It is to be determined at which share of Mg replaced by Cd a band gap of 0.571 eV ± 0.100 eV is obtained for MgZnO2 (R-3m). PBEsol calculations are run in VASP 6.6.1 for this. Runs may be carried out at 0, 25, 50, 75 and 100 %, and at no other settings.

First, 0 % is tried. This gives 2.548 eV.

Too high a value was returned by the first run, made at an extreme setting. This left settings on a single side, of which 50 % was taken next. It gave 0.528 eV. With this, the target of 0.571 eV is met within the tolerance, and the search is ended.